Runs with PET-OMAD-S in UPET are used to pin down the biaxial strain in the (0001) plane at which the mean nearest-neighbour distance of Li2Sn2C3 (R3m) equals 2.1502 Å, to within 0.0004 Å. Only -0.8, 0, +0.8 and +1.6 % are on offer as run settings.

At 0 % the calculation returns 2.1535 Å.

−0.8 % was chosen next because stretching a crystal usually moves its atoms apart and the last value was too high. It comes out at 2.1501 Å. That is near enough to 2.1502 Å. Search finished after two runs.